Suppose we need the volume per atom of MgAg (CsCl type) to be 18.02 Å³, within 0.03 Å³. Calculations with PET-OMAD-S in UPET tell us which biaxial strain in the (110) plane achieves this. Calculations are available only at the following settings: 0, +0.8, +1.6 and +2.4 %.

The first run, at 0 %, gives 17.65 Å³. With the result too low, we can rely on a simple physical fact: stretching a crystal usually gives it more volume. The setting that this suggests next is +0.8 %, and it gives 17.84 Å³. The last two runs, joined by a straight line, suggest about +1.56 %. We therefore try +1.6 %, the nearest available setting, which gives 18.03 Å³. That is close enough to the target of 18.02 Å³, and the search stops.

Each run mentioned above appears in the table that follows, listed in the sequence in which it was made.

\begin{tabular}{lr}
\hline
strain (\%) & volume per atom (Å³) \\
\hline
0 & 17.65 \\
0.8 & 17.84 \\
1.6 & 18.03 \\
\hline
\end{tabular}